## Pressure and the band gap of Mg2SiGeN4 (Pc)

We seek the pressure at which Mg2SiGeN4 (Pc) has a band gap of 3.9 eV, within 0.1 eV. The answer comes from PBEsol calculations in VASP. We can compute results at 0, 2.5, 5 and 10 GPa, and at no other setting.

At 0 GPa, the first run yields 3.4 eV.

The search started from an extreme setting. That run gave a value that was too low. All remaining settings therefore lie on one side. The next choice was 5 GPa, which gave 3.6 eV.

Drawing a straight line through the last two results gives about 12.5 GPa. The run at 10 GPa, the nearest setting, yields 3.9 eV.

This meets the target of 3.9 eV within the tolerance. The search ends after three runs.